Which biaxial strain in its plane brings the electron affinity of SiGeSn2Se8 (single layer) to 5.75 eV? We accept results within 0.02 eV. Each run is done with GPAW at the PBE level. Only the settings 0, +1.2, +2.4 and +4.8 % are available for runs.

Run 1 is at +1.2 % and gives 5.66 eV.

The result lies below the target. A second run at +2.4 % should show the direction. It gives 5.74 eV. That is close enough to 5.75 eV. We stop after two runs.